### Selecting a crystal by maximum zone-centre phonon frequency without LO shift from among crystals with the antifluorite structure

Among 14 crystals with the antifluorite structure, we look for one whose maximum zone-centre phonon frequency without LO shift lies within 10 cm⁻¹ of 291 cm⁻¹. The calculations use VASP at the PBE level, one candidate at a time. For reference, the table below lists the bulk modulus of every candidate, taken from earlier calculations.

\begin{tabular}{lr}
\hline
candidate & bulk modulus (GPa) \\
\hline
In2Cd & 31.5 \\
Na2O & 45.4 \\
Al2Pt & 130.1 \\
Co2P & 222.4 \\
Na2S & 28.1 \\
Na2Se & 24.1 \\
Mg2Sn & 40.8 \\
Ni2Si & 165.9 \\
Mg2Ge & 50.3 \\
Li2Se & 34.2 \\
Al2Au & 104.8 \\
In2Pt & 90.3 \\
Mg2Si & 54.8 \\
Pd2Si & 159.6 \\
\hline
\end{tabular}

Among crystals with the antifluorite structure, a higher bulk modulus has mostly gone with a higher maximum zone-centre phonon frequency without LO shift in earlier results. The search uses this to decide which candidate to try.

For the first candidate, Co2P, the result is 399 cm⁻¹. As the value exceeds the target, a crystal with a lower bulk modulus is chosen next. This is Al2Pt, at 130.1 GPa, and the result is 286 cm⁻¹. The value is close enough to 291 cm⁻¹, so this is the crystal required.